**Step by step: setting the ionisation energy of Al2AsP (Pmn2_1) with the thickness of a film with (110) faces**

At which thickness of a film with (110) faces does the ionisation energy of Al2AsP (Pmn2_1) reach 5.827 eV? We allow a tolerance of 0.010 eV and find the answer with r2SCAN calculations in VASP 6.6.1. The settings available to us are limited to 3.4, 6.8, 10.2 and 13.6 Å, so the search has to stay within these values.

As a starting point we choose 10.2 Å, and the calculation gives 5.752 eV. So far the value is too low. To learn which way to move, we need a second point, and we take it at 3.4 Å. The result is 5.976 eV. Since the target is between what we found at 3.4 Å and at 10.2 Å, we next run at 6.8 Å, which sits between these settings. The result is 5.820 eV. We have reached 5.827 eV within the tolerance, and the search ends here.